CoRuSiGe (P4mm): setting the Fermi velocity by biaxial strain in the (110) plane

The question is which biaxial strain in the (110) plane brings the Fermi velocity of CoRuSiGe (P4mm) to 2.34 ×10⁵ m/s, within 0.01 ×10⁵ m/s. Calculations with LDA in Quantum ESPRESSO 7.5 answer it. These calculations start from structures relaxed with PBEsol. The set of possible settings is limited to -3, -2, -1 and 0 %.

Starting at 0 % yields 2.44 ×10⁵ m/s. The first setting lay at the edge of the range. The resulting value was too high. The search could only continue in one direction. It continued with -1 %. The value there is 2.42 ×10⁵ m/s. Right direction, too small a step. The next setting is -2 %. It yields 2.38 ×10⁵ m/s. The linear estimate from the last two runs is about -3.0 %. The closest setting on offer is -3 %. The result is 2.34 ×10⁵ m/s. This meets the target of 2.34 ×10⁵ m/s within the tolerance. The search stops after four runs.